# Finding the biaxial strain in the (001) plane that gives Sr2HfFeO6 (Fm-3m) a chosen density

The aim is to set the biaxial strain in the (001) plane so that Sr2HfFeO6 (Fm-3m) reaches a density of 7.04 g/cm³, to within 0.02 g/cm³. Calculations with r2SCAN in VASP are used for this. The available settings are -1.6, -0.8, 0, +0.8 and +1.6 %. No others can be run.

To begin, we take +1.6 %. This yields 6.72 g/cm³. The current value is too low. It is known that stretching a crystal usually lowers its density. This points towards 0 %, which gives 6.96 g/cm³. On a straight line through the last two results, the target lies at about -0.53 %. At -0.8 %, the nearest available setting, we get 7.05 g/cm³. This meets the target of 7.04 g/cm³. We stop here.

The following table gathers the runs just described. The order is that in which they were made.

| strain (%) | density (g/cm³) |
|---|---|
| 1.6 | 6.72 |
| 0 | 6.96 |
| -0.8 | 7.05 |